For ZnFe5O8 (F-43m), the strain along [110] under uniaxial stress is sought at which the transverse strain equals 0.765 % to within 0.080 %. Each run uses PBE in VASP. Calculations are available only at -2.4, -1.2, +1.2 and +2.4 %.

A first calculation at +2.4 % gives -0.809 %. Given that a crystal that is stretched in one direction usually shrinks across it and that the present value is too low, the next run uses +1.2 %. Its result is -0.405 %.

A linear estimate from the last two runs places the target near -2.3 %. The closest setting that can be run is -2.4 %, and it gives 0.813 %. With 0.813 % at -2.4 %, the target of 0.765 % is met after three runs.